A series of LDA calculations in CP2K was undertaken to establish the pressure at which the volume per atom of Al3Ga3Sb2N4 (P3m1) lies within 0.1 Å³ of 14.6 Å³. Only the settings 0, 2, 4 and 8 GPa are open to calculation in the present work.

The initial run was made at 0 GPa and produced 14.9 Å³. The value obtained so far is too high. Since pressure lowers the volume per atom, the next run was made at 4 GPa, which gives 14.3 Å³. On a straight-line estimate through the last two results, the target lies at about 2.0 GPa. The next run was therefore made at 2 GPa, the nearest possible setting, and gave 14.6 Å³. The search is therefore complete, having required three runs in total.